Target: in-plane stress of KTaO3 (cubic perovskite) equal to 8.95 GPa (tolerance 1.00 GPa). Varied: biaxial strain in the (001) plane. Method: r2SCAN, GPAW 26.7.0. Calculations are available only at -2, -1, +1 and +2 %.

The first run, at -2 %, gives -11.65 GPa. -1 % is chosen next. The value so far is too low, and more stretching needs more tensile stress. The run with -1 % gives -5.47 GPa.

A straight line through the last two runs reaches the target at about +1.3 %. The nearest available setting is +1 %, which gives 4.85 GPa. The last two runs, joined by a straight line, give an estimate of +1.8 %. At +2 %, the nearest setting available, the result is 9.13 GPa. That lies within the tolerance, so no further runs are made.